Substitution energy across point defects in crystals that contain molybdenum: locating a match

Which of 10 point defects in crystals that contain molybdenum has a substitution energy of 1.349 eV, within 0.200 eV? Candidates are calculated one by one with r2SCAN+rVV10 in the unnamed code.

For each candidate, earlier calculations have already given the change in volume per atom:

| candidate | crystal structure | defect | change in volume (%) |
|---|---|---|---|
| Mo2TeSeS2 | P3m1 | N-doped, cell of 36 atoms | -0.9 |
| NbMo3C2N2 | P3m1 | B-doped, cell of 32 atoms | 0.6 |
| CsLiMoO4 | F-43m | Co-doped, cell of 28 atoms | 1.6 |
| Al2WMo5 | P-4m2 | Ti-doped, cell of 32 atoms | 0.1 |
| MoSe2 | P6_3/mmc | Cu-doped, cell of 24 atoms | 0.8 |
| MoP | WC type | Pb-doped, cell of 36 atoms | 3.4 |
| Mo2Te3S | P3m1 | As-doped, cell of 24 atoms | -1.5 |
| Mo4Te5S3 | Cm | Cl-doped, cell of 24 atoms | 0.5 |
| MoN | WC type | Cr-doped, cell of 36 atoms | -0.5 |
| MoS2 | P6_3/mmc | Fe-doped, +0.75% biaxial strain in the (0001) plane, cell of 24 atoms | -0.5 |

The choice rests on earlier results for point defects in crystals that contain molybdenum. There, the substitution energy is mostly higher where the change in volume per atom is larger.

Cu-doped MoSe2 comes first, with a substitution energy of 4.569 eV.

Above target, so N-doped Mo2TeSeS2 is chosen for its smaller change in volume per atom of -0.9 %. It yields 1.362 eV.

With this result, the crystal sought is identified.